We seek the pressure that brings the volume per atom of HfO2 (P4_2/nmc) to 11.21 Å³. The tolerance is 0.02 Å³. Calculations use r2SCAN in the unnamed code. Calculations are available only at -2, -1, 0, 0.3, 0.7, 1.5, 3, 5, 7.5 and 10 GPa.

At 1.5 GPa, the result is 11.01 Å³. So far the value is too low. The next setting is 0.7 GPa, chosen because pressure lowers the volume per atom. It gives 11.05 Å³.

A linear estimate from the last two runs gives about −2.50 GPa. We run at −2 GPa, the closest setting, and obtain 11.21 Å³. This is within the tolerance of the target, so the search stops.